Screening of crystals of two elements by density

Among 9 crystals of two elements, the one with a density of 3.31 g/cm³, within 0.20 g/cm³, is sought. The density is calculated with PBEsol in the unnamed code for one candidate at a time. Before the search, the mean atomic mass of each candidate is already available, as shown in the following table.

```
candidate,structure,mean atomic mass (u)
GaP,R-3m,50.3
SiGe5,I-4m2,65.2
TiO2,P4_2/nmc,26.6
NbC,rock salt,52.5
AlPd,P2_13,66.7
AlNi,rock salt,42.8
Al2Ru,I4/mmm,51.7
BN,wurtzite,12.4
MgSe,zinc blende,51.6
```

The choice of candidates is guided by earlier results for crystals of two elements, in which a higher mean atomic mass mostly goes with a higher density. As the first candidate, AlNi is calculated, and its density comes out as 5.14 g/cm³. A lower mean atomic mass is sought in the next candidate because the last result lies above the target. This leads to TiO2, with 26.6 u, which gives 4.57 g/cm³. The last result exceeds the target. A candidate with a lower mean atomic mass is therefore calculated: BN (12.4 u), which yields 3.51 g/cm³. The search ends here, since this crystal reaches the target of 3.31 g/cm³ within the tolerance after three runs.